Searching films with (010) faces for a wanted density of states near the Fermi level

From 13 films with (010) faces, find one with a density of states near the Fermi level of 0.157 states/eV per atom, to within 0.010 states/eV per atom. Candidates are calculated singly with r2SCAN in the unnamed code. Known mean nearest-neighbour distances of the candidates, from earlier calculations, are listed below.

```
candidate         crystal structure                     film  mean nearest-neighbour distance (Å)
Ba5LaAl4Si4(010)                  –  10 Å, La at the surface                                2.862
ZrTi7N4(010)                   Amm2                   10.5 Å                                2.049
TaNbAl6(010)                   C2/m                    3.8 Å                                2.642
CoNiGe2(010)                 Pmn2_1                   16.0 Å                                2.326
WMoSi3Ge(010)                  Amm2                    9.1 Å                                2.531
TiSi(010)                      Cmmm                   12.6 Å                                2.639
NiPtSiGe(010)                P2_1/m                    5.4 Å                                2.300
PtGe(010)                         –   7 Å, Pt at the surface                                2.460
Nb2VSn(010)                    Ama2                   11.0 Å                                2.584
Ti2CN(010)                     C2/m                    4.5 Å                                2.077
NiPtGe2(010)                 Pmn2_1                   16.7 Å                                2.414
GaNiPdAs(010)                Pmn2_1                   16.9 Å                                2.399
LiNb2O5(010)                   Pmmn                   18.2 Å                                1.895
```

For films with (010) faces, earlier results suggest that a larger mean nearest-neighbour distance mostly comes with a higher density of states near the Fermi level. The candidates are picked with this in mind.

For TaNbAl6(010), the first candidate, the calculation gives 0.717 states/eV per atom. Above the target: a smaller mean nearest-neighbour distance is needed, and LiNb2O5(010), at 1.895 Å, gives 0.164 states/eV per atom. Since this result meets the target within the tolerance, this crystal is the answer.